Which of these 11 crystals that contain tin has a formation energy of −1.11 eV/atom, within 0.10 eV/atom? To find out, we calculate the formation energy candidate by candidate, with PBEsol in Quantum ESPRESSO 7.5. We already know the mean atomic mass of each crystal, and the table gives these values.

| candidate | structure | mean atomic mass (u) |
|---|---|---|
| TiSnC2 | R-3m | 48 |
| HgSn4S5 | I4/mmm | 84 |
| Mg3ZnSn2O8 | R-3m | 36 |
| HfSnO4 | Cm | 60 |
| SrCaSn2O6 | P4/mmm | 46 |
| Sn5Te2S3 | R-3m | 94 |
| SnPb2O6 | C2/m | 70 |
| Na2SnSbCO7 | P2_1/m | 34 |
| CaSiSnO5 | C2/c | 33 |
| LiSnS3 | P4mm | 44 |
| Ag3Sn | Imm2 | 111 |

In earlier results for crystals that contain tin, crystals whose mean atomic mass is higher mostly have a formation energy that is higher. This gives us a reasonable order in which to try the candidates. For HfSnO4, the first crystal we calculate, the formation energy is −2.59 eV/atom. We are below the target, and a crystal with a higher mean atomic mass comes next: Sn5Te2S3, at 94 u. Its result is −0.38 eV/atom. A linear estimate gives a mean atomic mass of about 83 u. Among the remaining candidates, HgSn4S5 comes closest at 84 u. It gives −0.39 eV/atom. That lies above the target, so we look for a lower mean atomic mass. The choice is SnPb2O6, whose mean atomic mass is 70 u, and the result is −1.08 eV/atom. With this, the target of −1.11 eV/atom is met, and the search among the crystals ends.